**Finding the pressure that gives CoCuAu2 (C2/m) a chosen maximum atomic spin moment**

Calculations with PBE in GPAW are used to find the pressure at which CoCuAu2 (C2/m) has a maximum atomic spin moment of 1.69 μB, to within 0.01 μB. The calculations used crystal structures that had been relaxed beforehand with PBEsol. The choice is limited to 0, 3, 6 and 12 GPa, because runs were possible only at these settings.

At 0 GPa, the first calculation gives 1.71 μB.

With the first run at the limit of the range and its value too high, only the settings on the far side were left to try. 6 GPa came next and gave 1.67 μB.

From a straight line through the last two runs, the target should be reached near 3.0 GPa. The run at 3 GPa, the nearest available setting, gives 1.69 μB.

The result lies close enough to 1.69 μB to count as a match, and the search stopped here.

All of these runs are collected in the following table in the order they were carried out.

```
pressure (GPa)  max. spin moment of an atom (μB)
0                                           1.71
6                                           1.67
3                                           1.69
```